I want to find which of the 10 crystals that contain gallium reaches a Debye temperature of 490.9 K, within 20.0 K. To answer this I calculate one candidate at a time with SevenNet-l3i5 in SevenNet 0.13.0. I collected the volume per atom of the candidates from earlier calculations in the following table.

```json
[
  {"candidate": "Al5Ga3Au4", "structure": "P-43m", "volume per atom (Å³)": 19.0},
  {"candidate": "Al3Ga3PN5", "structure": "P1", "volume per atom (Å³)": 12.4},
  {"candidate": "GaInCu2O4", "structure": "P-3m1", "volume per atom (Å³)": 12.7},
  {"candidate": "AlGa3In2N6", "structure": "P3m1", "volume per atom (Å³)": 13.0},
  {"candidate": "AlGa4InP6", "structure": "P3m1", "volume per atom (Å³)": 21.8},
  {"candidate": "AlGa4InAs6", "structure": "P3m1", "volume per atom (Å³)": 24.8},
  {"candidate": "Y2Sc3GaN6", "structure": "P3m1", "volume per atom (Å³)": 12.3},
  {"candidate": "Ga2CuAuSe4", "structure": "I-4", "volume per atom (Å³)": 24.1},
  {"candidate": "Mg2GaAgS4", "structure": "Pmn2_1", "volume per atom (Å³)": 22.6},
  {"candidate": "AlGa4InN6", "structure": "P3m1", "volume per atom (Å³)": 12.2}
]
```

Earlier results for crystals that contain gallium show that those with a larger volume per atom mostly have a lower Debye temperature. This relation guides the choice among the candidates.

The first calculation, for AlGa4InP6, gives a Debye temperature of 366.3 K. The value lies below the target, which points to a smaller volume per atom. The next candidate is Al5Ga3Au4, with 19.0 Å³, and it yields 154.3 K. The result for Al5Ga3Au4 moved away from the target, against the rule of thumb, so volume per atom is not the only factor. I continue the search. Since the result is below the target, I picked a crystal with a smaller volume per atom: AlGa4InN6, at 12.2 Å³. It gives 551.4 K. Linear estimate from the last two results: a volume per atom of about 13.2 Å³. Nearest remaining candidate: AlGa3In2N6, with 13.0 Å³. Result: 493.9 K. The result meets the target value 490.9 K, so this is the crystal I was looking for.